The 11 candidates are crystals of three elements, and the aim is a longitudinal speed of sound of 4.1 km/s within 0.1 km/s. Calculations use HSE06 in the unnamed plane-wave code, one candidate per run. Listed below is the mean atomic mass of each candidate, known beforehand.

| candidate | mean atomic mass (u) |
|---|---|
| Ti2VC3 (Immm) | 30 |
| Zn2Ni6C (Fm-3m) | 55 |
| LaAlGa (P-6m2) | 79 |
| VMoSi4 (C2/m) | 43 |
| VW2N3 (R32) | 77 |
| Al3Co4Si (R3) | 43 |
| V6CoRh (Pm-3) | 58 |
| Ti2NiW (P4/mmm) | 85 |
| Ta2Al3Co (R-3m) | 84 |
| Ge5SnN8 (Pm) | 42 |
| InAuPd2 (P4/mmm) | 131 |

Earlier results for crystals of three elements show that those with a higher mean atomic mass mostly have a lower longitudinal speed of sound. This was used to guide the choice. First candidate: Ti2VC3. Result: 10.6 km/s. Above target, so the next candidate has a higher mean atomic mass: InAuPd2 at 131 u, giving 4.1 km/s. With this, a crystal matching the target of 4.1 km/s is identified. The search ends here.